Goal: a transverse strain of 0.35 % (within 0.03 %) for Li3Cd (Fm-3m), to be reached by adjusting the strain along [111] under uniaxial stress. All runs used PBEsol in VASP 6.6.1. Settings available for the runs: -1.5, -0.75, +0.75 and +1.5 %. Nothing in between could be run.

First run at +0.75 %: -0.17 %. Since the value was too low and a crystal that is stretched in one direction usually shrinks across it, the setting was moved to -1.5 %. That run gave 0.33 %. That met the target within the tolerance. The search was closed after two runs.